The task was to find the thickness of a film with (001) faces at which the band gap of CaO (rock salt) reached 2.960 eV, within 0.008 eV. This was answered with calculations using PBE in Quantum ESPRESSO. Calculations were possible only at 4.8, 9.7, 14.5 and 19.4 Å, so the search was restricted to these settings.

We started at 14.5 Å, which gave 2.940 eV.
Because the value was too low and one run could not tell the direction, the next run was placed at 4.8 Å. It gave 2.593 eV.
Since the last step had moved away from the target, the next run was at 19.4 Å, on the opposite side. The result was 2.959 eV.
This met the requirement, and no further runs were made.

For reference, the runs described above are given below in the order in which they were performed.

```
thickness (Å)  band gap (eV)
14.5                   2.940
4.8                    2.593
19.4                   2.959
```